## Tuning the minimum direct gap of AlGaSbAs (R3m) by shear strain between [1-100] and [11-20]

We looked for the shear strain between [1-100] and [11-20] at which the minimum direct gap of AlGaSbAs (R3m) comes to 0.164 eV, allowing a tolerance of 0.010 eV. Each run used PBE+D3(BJ) in CP2K 2026.2. Bear in mind that we can only look at 0, +1.5, +3 and +4.5 %, since those are the settings for which runs can be done here.

The first run, at 0 %, gives 0.373 eV. The first run sat at one end of the available settings and its value came out too high. That leaves only the settings on one side, so the next run uses +1.5 %, which gives 0.303 eV.

A straight line through the last two runs reaches the target at about +4.5 %. The nearest available setting is +4.5 %, which gives 0.168 eV. That is close enough to the target of 0.164 eV, and the search ends.